The goal is a minimum direct gap of 0.395 eV, within 0.040 eV. We test 8 crystals of space group P3m1 one by one, using vdW-DF-cx in SIESTA 5.4.2.

For each candidate, the known mean atomic mass is given below.

```
candidate   mean atomic mass (u)
Ca3SiSe                     45.5
Sr3SiSe                     74.0
Al3SbAs2                    58.8
MgZn2O3                     33.8
Mg2IBr3                     69.2
Ba3SiSe                    103.8
ScGe2SbTe5                 105.6
MgZn3Se4                    67.0
```

In earlier results for crystals of space group P3m1, a smaller minimum direct gap mostly comes with a higher mean atomic mass. Candidates are chosen with this in mind.

A first calculation, for Mg2IBr3, gives 3.197 eV. Too high, so a crystal with a higher mean atomic mass is tried: ScGe2SbTe5, at 105.6 u, which gives 0.379 eV. The tolerance is met. The search is complete after two runs.